This search looks among 10 crystals of space group Immm for one whose density is 6.00 g/cm³ within 0.40 g/cm³, calculating candidates one by one with LDA in Quantum ESPRESSO. The table below gives the known mean atomic mass of each candidate.

```
candidate,mean atomic mass (u)
Mg4CdO5,29.0
NiW2B2,89.6
CoW2B2,89.6
SiSn3O8,42.7
CaMg4O5,21.7
Mg4HgO5,37.8
NiMo2B2,54.4
Cd2HgCl6,70.9
Mg4ZnO5,24.3
Zr2GeSnO8,41.8
```

Earlier results for crystals of space group Immm show that those with a higher mean atomic mass mostly have a higher density, and this guided the choice of candidates. We begin with SiSn3O8, which gives 6.57 g/cm³. Since the result lies above the target, we turn to a crystal with a lower mean atomic mass, namely Mg4HgO5 (37.8 u), which yields 6.17 g/cm³. The search thus ends with this crystal as the one that was sought.